This record asks which of 13 crystals of two elements has a basal-plane product of resistivity and mean free path of 17.079 ×10⁻¹⁶ Ω m², to within 0.500 ×10⁻¹⁶ Ω m². The basal-plane product of resistivity and mean free path is calculated for one candidate at a time with PBE in GPAW.

For each candidate, the volume per atom is already known from earlier calculations and is given here.

```
candidate,volume per atom (Å³)
SrGa4 (I4/mmm),22.0
ZrGa3 (I4/mmm),17.6
AgIr (P4/mmm),16.0
CoAs (NiAs type),13.8
TiGa2 (P6/mmm),16.1
LiAg (I4_1/amd),16.5
CuSn (NiAs type),19.4
AlRh (CsCl type),13.6
CuPt (P4/mmm),13.9
HfAl3 (I4/mmm),17.4
RhIr (P4/mmm),14.3
CaGa4 (I4/mmm),21.0
AuPt (P4/mmm),16.8
```

Earlier results for crystals of two elements show that those with a larger volume per atom mostly have a larger basal-plane product of resistivity and mean free path, and this guided the choice of candidates. HfAl3 is calculated first and gives 15.033 ×10⁻¹⁶ Ω m². Too low. Moving to a larger volume per atom, the search takes ZrGa3, at 17.6 Å³, which returns 15.013 ×10⁻¹⁶ Ω m². The rule of thumb fails for ZrGa3: its result is further from the target than before. Volume per atom therefore cannot be the only factor, and the search continues. As the result falls short of the target, the next candidate has a larger volume per atom. CuSn (19.4 Å³) yields 8.655 ×10⁻¹⁶ Ω m². Against expectation, CuSn took the result away from the target. Clearly more than volume per atom is involved. The search proceeds with the remaining candidates. To bring the value up, a candidate with a larger volume per atom is needed. SrGa4, whose volume per atom is 22.0 Å³, gives 18.985 ×10⁻¹⁶ Ω m². Draw a straight line through the last two results. It reaches the target near a volume per atom of 21.5 Å³. The closest remaining candidate is CaGa4 (21.0 Å³), and it gives 17.202 ×10⁻¹⁶ Ω m². The search ends with this crystal, whose result is within the tolerance.